This search covers 11 crystals of space group R-3m, and the aim is an effective electron mass of 0.33 mₑ within 0.01 mₑ. Candidates are calculated one by one with r2SCAN in VASP 6.6.1.

Earlier calculations give the band gap of each candidate, as listed below.

| candidate | band gap (eV) |
|---|---|
| Mg3ZnSe4 | 1.40 |
| MgZn4O5 | 2.05 |
| Mg3ZnO4 | 4.11 |
| MgPb3S4 | 0.62 |
| CsMgBr3 | 4.50 |
| Li4MgP2 | 1.16 |
| HgPb2B2O6 | 2.08 |
| LiBiTe2 | 1.44 |
| LiCrO2 | 2.19 |
| B6As | 2.88 |
| Mg3ZnS4 | 2.28 |

The choice draws on earlier results for crystals of space group R-3m: those with a larger band gap mostly show a larger effective electron mass.

The search opens with Li4MgP2, which gives 0.23 mₑ.

Too low. Next comes LiBiTe2, whose band gap is larger, at 1.44 eV, and its result is 0.19 mₑ.

The result for LiBiTe2 moved away from the target, against the rule of thumb, so the band gap is not all that counts. The search continues. Since the result is below the target, the next candidate has a larger band gap. The choice is MgZn4O5 (2.05 eV), which gives 0.25 mₑ.

A straight line through the last two results puts the target at a band gap of about 2.86 eV. Of those left, B6As comes nearest (2.88 eV), and it gives 0.33 mₑ.

With this result, the crystal sought has been found.